Using rVV10 in the unnamed plane-wave code, we look for the share of Se replaced by S at which Bi2TeSe2 (R-3m) has a lattice parameter a of 7.46 Å, give or take 0.01 Å. Calculations are only available at the following settings: 0, 25, 50, 75 and 100 %.

Our first run is at 75 % and gives 7.38 Å. We are below the target but do not yet know which way to go, so we also run at 100 %. That gives 7.34 Å. From a straight line through the two latest points, the target should lie near 25 %. At 25 %, the nearest available setting, we get 7.46 Å. That is inside the tolerance for a target of 7.46 Å, so we stop after three runs.